For Si3Ge2Sn3 (R3m), we searched for the pressure yielding a change in volume per atom of -3.0 % within 0.1 %, with each run calculated at the PBEsol level in the unnamed plane-wave code. Runs can be carried out only at 0.5, 1, 1.5 and 2 GPa, with no intermediate settings.

A first calculation at 1 GPa gives a value of -1.5 %.

With the value above the target and only one point available, we added a run at 2 GPa, which yields -3.0 %.

With this result inside the tolerance, the search stops, having taken two runs in total.